Matching a prescribed band gap within a set of crystals that contain lead

Calculations with HSE06@PBE in GPAW 26.7.0 are used, one candidate at a time, to find which of 9 crystals that contain lead has a band gap of 2.504 eV to within 0.060 eV. Before these calculations, all structures were relaxed with PBEsol. Each candidate's mean atomic mass is known in advance, as the following table shows.

| candidate | structure | mean atomic mass (u) |
|---|---|---|
| KPbBr3 | Amm2 | 97.2 |
| MgSnPbBr6 | P312 | 92.2 |
| SnPbOF2 | Pmmn | 76.0 |
| MgPbSe2 | R3m | 97.4 |
| CsPbF3 | R3c | 79.4 |
| Zn3PbTe2Se2 | Cm | 102.1 |
| Mg2Zn3PbTe6 | P3m1 | 101.5 |
| Pb5TeS4 | I4/m | 129.2 |
| Ba3Hf2PbO9 | P4/mmm | 74.7 |

As earlier results for crystals that contain lead show, those with a higher mean atomic mass tend to have a smaller band gap, which serves as a guide in choosing candidates.

With Zn3PbTe2Se2 as the first candidate, the result is 1.469 eV. Since the value is too low, a crystal with a lower mean atomic mass is chosen next. This is MgSnPbBr6, with 92.2 u, and it gives 2.536 eV. This crystal is therefore the one that was sought.